### Selection of a crystal with a target density of states near the Fermi level from crystals of three elements

Among 8 crystals of three elements, a crystal is sought whose density of states near the Fermi level equals 0.12 states/eV per atom to within 0.01 states/eV per atom. Candidates are calculated one after the other with revPBE+D3(BJ) in CP2K 2026.2. The following table gives the mean atomic mass of every candidate, which is known in advance.

```
candidate  structure  mean atomic mass (u)
CaSi2Ge2       P-3m1                    48
GePbAs2          R3m                   107
InBAs2           R3m                    69
AuSbS2          P4mm                    96
SiPbAs2          R3m                    96
BaSbBr          Fmmm                   113
AuBiS2          P3m1                   118
InPbTe2       P4/mmm                   144
```

Earlier results for crystals of three elements show that those with a higher mean atomic mass mostly have a higher density of states near the Fermi level. This guides the choice of candidates.

For GePbAs2, the first candidate, the calculated density of states near the Fermi level is 0.16 states/eV per atom. Since the value is too high, a candidate with a lower mean atomic mass follows, namely AuSbS2 with 96 u. The calculation gives 0.23 states/eV per atom. The result for AuSbS2 moved away from the target, contrary to the rule of thumb, so the mean atomic mass is evidently not the only factor. The search continues. With the value too high, InBAs2 is chosen next for its lower mean atomic mass of 69 u. Its result is 0.12 states/eV per atom. This crystal is therefore the one sought, and the search ends.